### Target mean nearest-neighbour distance among crystals of two elements

The question is which of 12 crystals of two elements has a mean nearest-neighbour distance of 2.80 Å, within 0.02 Å. The mean nearest-neighbour distance is calculated for one candidate at a time with SevenNet-l3i5 in SevenNet. The mean atomic mass is already known for each candidate and is listed below.

```
candidate  structure  mean atomic mass (u)
CuW           P4/mmm                123.69
GaN         P6_3/mmc                 41.87
SiSn            Pmma                 73.40
Si3Ge5          P3m1                 55.93
Co6Ir            R-3                 77.97
AgF        rock salt                 63.43
Cr2Se3           R-3                 68.18
PdPt2          P-3m1                165.53
SiS2           I-42d                 30.74
Fe2Re       P6_3/mmc                 99.30
Mo3Ge          Pm-3n                 90.12
OsSi           P2_13                109.16
```

Previous calculations on crystals of two elements mostly show a larger mean nearest-neighbour distance for those with a higher mean atomic mass. The search was guided accordingly. First, OsSi is tried, giving 2.38 Å. Too low a value is found, so the search moves to a higher mean atomic mass. For PdPt2, with 165.53 u, 2.80 Å is obtained. This crystal matches the target of 2.80 Å within the tolerance and is taken as the result of the search.